The search covers 11 crystals of space group Fmmm, looking for a longitudinal speed of sound of 3.50 km/s with a tolerance of 0.10 km/s. Each candidate is calculated separately with MACE-MPA-0 in MACE 0.3.16. Earlier calculations provide the mean nearest-neighbour distance of all candidates, as summarized below.

| candidate | mean nearest-neighbour distance (Å) |
|---|---|
| Mn2Fe3 | 2.430 |
| HfTaSi | 2.672 |
| NbW2Mo2 | 2.732 |
| Cs2Pd2PtSe4 | 2.767 |
| Cr2Pd3Pt3 | 2.771 |
| Ba2Hf2S3O3 | 2.435 |
| Ga2Pd3Pt3 | 2.783 |
| NbMo2 | 2.719 |
| Hf2W | 2.791 |
| Ta2VAl9 | 2.630 |
| Ti4Si3Ge | 2.608 |

The choice is guided by earlier results for crystals of space group Fmmm: in these, a larger mean nearest-neighbour distance mostly comes with a lower longitudinal speed of sound.

The search opens with NbMo2, at 6.41 km/s.

This is too high, so a crystal with a larger mean nearest-neighbour distance is next: Ga2Pd3Pt3, with 2.783 Å. It gives 4.14 km/s.

With the result above the target, the search moves to a larger mean nearest-neighbour distance and takes Hf2W (2.791 Å), which gives 3.53 km/s.

The search therefore ends here, with this crystal as the one sought.